Density of crystals with the Heusler structure: locating a target value

Task: find, among 8 crystals with the Heusler structure, a crystal whose density is 10.12 g/cm³ (tolerance 0.20 g/cm³). Method: SevenNet-l3i5, program: SevenNet 0.13.0, one candidate per run.

The table below gives the known mean atomic mass of each candidate.

\begin{tabular}{lr}
\hline
candidate & mean atomic mass (u) \\
\hline
Li2MgSn & 39 \\
LiMg2Au & 63 \\
Ta2OsMo & 162 \\
VMn2Al & 47 \\
TaMn2Al & 79 \\
Ni2PdSn & 86 \\
NbMn2Al & 57 \\
FeRu2Si & 72 \\
\hline
\end{tabular}

Within crystals with the Heusler structure, earlier results show that candidates with a higher mean atomic mass mostly have a higher density. The next candidate is chosen accordingly. For TaMn2Al, the first candidate, the calculated density is 9.81 g/cm³. Too low. Next is a crystal with a higher mean atomic mass, namely Ni2PdSn (86 u), which gives 10.04 g/cm³. The tolerance is met, and the search ends with this crystal.